Calculations with PBEsol in VASP 6.6.1 were used to determine at which biaxial strain in the (11-20) plane the volume per atom of Cd3TeSeS (P3m1) comes to 28.1 Å³, within 0.1 Å³. Runs are available at -3, -2, -1 and 0 % and at no other settings, which means the setting in question can only be one of these.

The initial run is made at 0 % and gives 28.9 Å³. It is known that stretching a crystal usually gives it more volume. With the current value too high, this pointed the search toward -1 %, and the run there gave 28.7 Å³.

The change went the right way but fell short, and a run further along, at -2 %, yields 28.4 Å³. A linear estimate from the last two results places the target near -3.0 %. The closest setting available is -3 %, where the value is 28.1 Å³. This satisfies the tolerance, and the search is complete.